The objective is a density of 6.210 g/cm³ for Y6GaInN8 (C2/m), to within 0.003 g/cm³, by adjusting the strain along [010] under uniaxial stress. Each run is a MACE-MPA-0 calculation in MACE. Calculations are available only at the following settings: -1.6, -0.8, 0, +0.8 and +1.6 %.

The search begins at 0 %, which gives 6.183 g/cm³. At this stage the result is too low. It is known that stretching a crystal usually lowers its density. The search therefore moves to -1.6 %, where the value is 6.220 g/cm³. From a straight line through the previous two points, the target should be reached at roughly -1.17 %. The next run, at -0.8 %, gives 6.203 g/cm³. Although the results for -1.6 % and -0.8 % enclose the target of 6.210 g/cm³, neither lies within the tolerance, and no setting between them is available. The closest result is 6.203 g/cm³, obtained with -0.8 %. A linear estimate puts the required setting at about -1.13 %.

The following table records all runs described above, in chronological order.

```
strain (%)	density (g/cm³)
0	6.183
-1.6	6.220
-0.8	6.203
```